Searching nickel-doped crystals that contain tin for a given change in volume per atom

Task: search 10 nickel-doped crystals that contain tin for a change in volume per atom of -1.40 % within 0.07 %, running PET-OMat-S in UPET 0.3.1 for one candidate at a time.

Below, distance to the site's neighbours for each candidate, taken from earlier calculations.

```
candidate,crystal structure,defect,mean distance to neighbours (Å)
Au2PdSn3,R-3c,"Ni-doped, cell of 24 atoms",2.74
Au5Sn,R32,"Ni-doped, cell of 24 atoms",2.88
CaLiSn,P-6m2,"Ni-doped, cell of 36 atoms",2.71
Ba2TiSnO6,P4mm,"Ni-doped, cell of 40 atoms",2.13
CoCuSn4,P4/mmm,"Ni-doped, cell of 24 atoms",2.73
BaSnO3,cubic perovskite,"Ni-doped, cell of 35 atoms",2.11
AuSn,NiAs type,"Ni-doped, cell of 32 atoms",2.73
BaSrTiSnO6,I-4,"Ni-doped, cell of 40 atoms",2.04
LiPt2Sn,P6_3/mmc,"Ni-doped, cell of 32 atoms",3.06
Fe3Sn,P6_3/mmc,"Ni-doped, cell of 24 atoms",2.68
```

Earlier results for nickel-doped crystals that contain tin show distance to the site's neighbours and change in volume per atom mostly moving in opposite directions: a larger distance to the site's neighbours, a smaller change in volume per atom. The next candidate is chosen accordingly.

The search begins with Ni-doped Ba2TiSnO6, giving -0.64 %.

The result is above the target, so we move to a larger distance to the site's neighbours and take Ni-doped Fe3Sn, at 2.68 Å. Result: -0.24 %.

With Ni-doped Fe3Sn, the result departs from the target despite the rule of thumb. Distance to the site's neighbours is therefore not everything, and we proceed. Since the value is too high, Ni-doped Au5Sn follows, its distance to the site's neighbours being larger at 2.88 Å. It yields -2.79 %.

A linear estimate places the target at about 2.77 Å in distance to the site's neighbours. Of the remaining crystals, Ni-doped Au2PdSn3 (2.74 Å) is nearest. Result: -1.42 %.

Its value matches -1.40 % within the tolerance, so this is the crystal looked for.